Goal: the thickness of a film with (100) faces that brings the density of states near the Fermi level of NbWSi4 (C2/m) to 0.54 states/eV per atom, within 0.02 states/eV per atom. Each run is a calculation with r2SCAN in VASP 6.6.1. All structures had first been relaxed using PBEsol. The calculations can be set up at 4, 8, 12 and 16 Å, and at no other settings.

At 12 Å the result is 0.46 states/eV per atom. The result lies below the target, and the direction is not yet known. A run at 8 Å gives 0.55 states/eV per atom. The result is within the tolerance, so no further runs are needed. The search took two runs in total.